The aim is to find the share of As replaced by Sb at which the lattice parameter a of GaAs (zinc blende) reaches 5.74 Å, within 0.02 Å. Calculations with CHGNet 0.3.0 in the chgnet package answer this. Runs were possible only at the settings 0, 25, 50, 75 and 100 %.

Run one is at 25 %, with a result of 5.87 Å. The target is lower than this. A second point at 0 % is taken to find the direction. It returns 5.74 Å. The result is within the tolerance. No further runs are needed.